This section follows a search for the biaxial strain in the (0001) plane at which the density of Ni3IrSi8 (R-3m) equals 5.722 g/cm³ within 0.020 g/cm³, using PBE in Quantum ESPRESSO. We cannot choose the setting freely, because runs are possible only at -2.4, -1.2, 0, +1.2 and +2.4 %.

Our first run is at 0 %. It gives 5.856 g/cm³.

Our current result is too high. We know from physics that stretching a crystal usually lowers its density. This points to +1.2 % as the next setting, and the calculation gives 5.764 g/cm³.

That step was not large enough, although the direction was correct. At +2.4 %, further along, the result is 5.669 g/cm³.

At this point the target of 5.722 g/cm³ is bracketed by the neighbouring settings +1.2 % and +2.4 %, yet both results still miss the tolerance. The closest result belongs to +1.2 %, namely 5.764 g/cm³. If we join the two results by a straight line, it crosses the target at about +1.7 %.